The task is to find the share of Ta replaced by Cr at which the maximum gap near the Fermi level of Ta2O5 (Pmmn) reaches 1.04 eV, within 0.08 eV. PBEsol calculations in SIESTA provide the answer. We relax all structures with HSE06 before these calculations. The setup permits calculations at 0, 6.25, 12.5 and 25 % and at no other settings.

The search begins at 25 %, which gives 0.59 eV. The search opens at the extreme end of the range, and the result there is too low. That leaves settings on one side only. We run 12.5 % next and obtain 0.78 eV. We need to go further in the same direction and run 0 %, which returns 2.23 eV. With the target bracketed by 0 % and 12.5 %, the next setting is 6.25 %. It returns 1.00 eV. That result meets the tolerance, and the search ends after four runs.